The biaxial strain in the (0001) plane is to be found at which TiAl (WC type) has a volume per atom of 17.369 Å³, within 0.030 Å³. Calculations are done with LAK in VASP. Only the settings -1, 0, +1 and +2 % can be used for runs.

The first run is made at 0 %. Result: 16.941 Å³. The value so far is too low. Since stretching a crystal usually gives it more volume, +2 % was run next. It gave 17.373 Å³. The target is reached within the tolerance, and the search is stopped.